Our task is to find a crystal. It should have a degree of spin polarisation near the Fermi level of 26 %, within 4 %. The candidates are 9 crystals that contain bismuth, and we calculate them one by one with LDA in VASP.

For each candidate, the mean nearest-neighbour distance has been calculated before. These values are collected below.

| candidate | mean nearest-neighbour distance (Å) |
|---|---|
| MgMn2BiSb (P3m1) | 2.5643 |
| ScFe2BiO6 (R3) | 1.9663 |
| AlFeBi2O6 (I4/m) | 1.9926 |
| CoGeBi2O6 (R3) | 1.9995 |
| LaMn2BiSb (P3m1) | 2.6961 |
| RuBiO3 (cubic perovskite) | 2.1100 |
| SmBi (rock salt) | 3.1792 |
| Cr2AlBi (P2_1) | 2.5245 |
| BiFeO3 (cubic perovskite) | 2.0391 |

For crystals that contain bismuth, a larger mean nearest-neighbour distance mostly goes with a lower degree of spin polarisation near the Fermi level. Earlier results show this. It helps us pick the next candidate.

Our first choice is MgMn2BiSb. For it we obtain 7 %. The result is below what we want. We turn to RuBiO3, which has a smaller mean nearest-neighbour distance of 2.1100 Å. Its calculation gives 24 %. That is a match. The crystal meets the target of 26 %, and the search ends after two runs.